At which biaxial strain in the (001) plane does the volume per atom of YScSi2O7 (C2) reach 12.560 Å³, to within 0.020 Å³? Calculations with r2SCAN in the unnamed code are used to find out. A run may be requested at 0, +1.2, +2.4 and +3.6 %, but not at any other setting.

We begin at 0 %, which gives 12.152 Å³.

So far the result is too low. Given that stretching a crystal usually gives it more volume, the setting on the side indicated is +1.2 %, and it yields 12.291 Å³.

A straight line through the last two runs reaches the target at about +3.5 %. The nearest available setting is +3.6 %, which gives 12.556 Å³.

This is within the tolerance of the target, and the search is complete.